**Selecting from point defects in crystals that contain silicon by maximum gap near the Fermi level**

Which of 12 point defects in crystals that contain silicon has a maximum gap near the Fermi level of 1.64 eV, within 0.10 eV? We answer this one candidate at a time. Each calculation uses r2SCAN in VASP 6.6.1.

The distances to the site's neighbours below are taken from earlier calculations, one per candidate.

| candidate | crystal structure | defect | mean distance to neighbours (Å) |
|---|---|---|---|
| HfSi4C5 | I-4 | B-doped, cell of 40 atoms | 2.0183 |
| MgSiO3 | R3c | F-doped, cell of 40 atoms | 2.0517 |
| TiSiO4 | F-43m | 25% Al | 1.7406 |
| SiC | zinc blende | B-doped, cell of 32 atoms | 1.7543 |
| Si7SnC8 | F-43m | Sb-doped, cell of 32 atoms | 2.1031 |
| Cu2HgSiS4 | Pmn2_1 | Ga-doped, cell of 32 atoms | 2.4642 |
| TiSiC2 | P3m1 | In-doped, cell of 36 atoms | 2.1998 |
| Si5SnC6 | Cm | In-doped, cell of 36 atoms | 2.1811 |
| KAlSiO4 | P6_3 | 4.17% N | 1.7599 |
| Si11Sn | Cm | 4.55% Ga | 2.4020 |
| Si3Ge2SnN8 | C2 | Ga-doped, cell of 28 atoms | 1.9143 |
| SiGe2Sn | I-42d | Sb-doped, cell of 32 atoms | 2.7200 |

Among point defects in crystals that contain silicon, a larger distance to the site's neighbours mostly goes with a smaller maximum gap near the Fermi level. Earlier results show this. We use it to pick the next candidate. First candidate: Sb-doped SiGe2Sn, with a maximum gap near the Fermi level of 0.45 eV. This is too low. So a crystal with a smaller distance to the site's neighbours comes next. That is Ga-doped Cu2HgSiS4, with a distance to the site's neighbours of 2.4642 Å. It gives 0.56 eV. Too low. The next candidate needs a smaller distance to the site's neighbours. We take In-doped TiSiC2, at 2.1998 Å. The result is 1.20 eV. The last two results define a straight line. It reaches the target at a distance to the site's neighbours of roughly 2.0180 Å. The nearest candidate left is B-doped HfSi4C5, at 2.0183 Å, which gives 1.60 eV. This crystal meets the target of 1.64 eV. The search stops here.